### Screening of crystals of space group P3m1 that contain sulfur for a target minimum direct gap

The search covers 10 crystals of space group P3m1 that contain sulfur, with the aim of finding a minimum direct gap of 2.577 eV (tolerance 0.080 eV). Candidates were calculated one after another with PBE in SIESTA 5.4.2. Structural relaxation was carried out beforehand with PBEsol. The mean atomic mass of each candidate, known beforehand, is listed below.

| candidate | mean atomic mass (u) |
|---|---|
| LuCuS2 | 75.7 |
| Zn6Te2SeS3 | 68.6 |
| Cd4HgS5 | 81.1 |
| ZnCdSeS | 72.2 |
| Zn6SeS5 | 52.6 |
| ZnS | 48.7 |
| Mg6SeS5 | 32.1 |
| Cd6SeS5 | 76.1 |
| MgZn2CdS4 | 49.5 |
| Zn5CdTe5S | 92.4 |

The choice of candidates relied on earlier results for crystals of space group P3m1 that contain sulfur, in which the minimum direct gap is mostly smaller where the mean atomic mass is higher. For Zn6SeS5, the first candidate, the calculated minimum direct gap is 2.018 eV. The result is too low. The next candidate, ZnS, has a lower mean atomic mass (48.7 u) and gives 2.554 eV. The result matches the target of 2.577 eV within the tolerance, so this is the crystal sought.